Target: a volume per atom of 42.95 Å³ for Mg (diamond), within 1.00 Å³. The pressure is varied, and each run is calculated with PBE in the unnamed plane-wave code. Only the settings -1, 0, 0.7, 1.5, 3, 5, 7.5 and 10 GPa are accessible to the calculations.

The first run, at 0 GPa, gives 40.55 Å³.

The current value is too low, and pressure lowers the volume per atom. The search therefore moves to −1 GPa, which yields 45.57 Å³.

No available setting reaches the target of 42.95 Å³ within tolerance. The results for the neighbouring settings −1 GPa and 0 GPa bracket it, but neither is close enough. The closest is 0 GPa, with 40.55 Å³, and a straight line between the two results reaches the target at about −0.48 GPa.